### Adjustment of the pressure of GaSb (zinc blende) by volume per atom

The following runs, performed with BLYP+D4 in VASP, seek the volume per atom that brings the pressure of GaSb (zinc blende) to 2.5 GPa, with a tolerance of 0.3 GPa. Calculations are available only at the following settings: 26.907, 27.48, 28.053, 28.625, 29.197, 29.769 and 30.342 Å³.

The initial setting is 29.769 Å³, and the corresponding result is -1.3 GPa.

So far the result is too low. It is known that a smaller volume means a higher pressure. The search therefore moves to 28.625 Å³, which yields 0.6 GPa.

From the last two runs, a linear estimate puts the target at about 27.48 Å³. Of the settings available, 27.48 Å³ lies closest, and there the result is 2.7 GPa.

This value meets the target of 2.5 GPa within the tolerance, which concludes the search.